The task in this exercise is to find the thickness of a film with (110) faces that brings the minimum direct gap of ZnTe (zinc blende) to 2.766 eV, to within 0.040 eV, using HSE06 as implemented in VASP. Before these calculations, all structures were relaxed with a different method, PBEsol. Calculations are available only at the following settings: 4.3, 8.6, 12.9 and 17.2 Å.

The first run, at 4.3 Å, gives 3.288 eV.

Here the first result is too high, and it came from an extreme setting. That leaves settings on one side only. Taking 8.6 Å next, we obtain 2.783 eV.

Since this result is within the tolerance of the target, no further run is needed.